Calculations with optB86b-vdW, performed in VASP, are used to locate the biaxial strain in the (0001) plane at which FeNiPt (P3m1) has a density of 13.13 g/cm³, within 0.02 g/cm³. Within this study, a crystal can be computed at 0, +1, +2 and +3 % only.

At +3 %, the starting point, the calculation returns 12.82 g/cm³. It is well established that stretching a crystal usually lowers its density. As the current result was too low, the setting +1 % was the sensible next choice, and it returned 13.14 g/cm³. That is close enough to the target of 13.13 g/cm³, so the search stops after two runs.